**Lattice parameter c of W2Mo2SeS7 (P3m1) versus pressure: search for a target value**

Target: a lattice parameter c of 24.1733 Å for W2Mo2SeS7 (P3m1), within 0.0300 Å. The pressure is varied, and each run is calculated with PET-OMat-S+D3(BJ) in UPET. Only the settings 0, 0.5, 1, 1.5 and 2 GPa are accessible to the calculations.

At 0 GPa, the first run yields 24.6485 Å. Because pressure usually shortens the lattice parameters, a value that is too high points to the next setting, 1 GPa. It gives 24.3150 Å. A straight line through the two latest results meets the target near 1.42 GPa, so 1.5 GPa is run next. It gives 24.1775 Å. The result is within tolerance, which ends the search after three runs.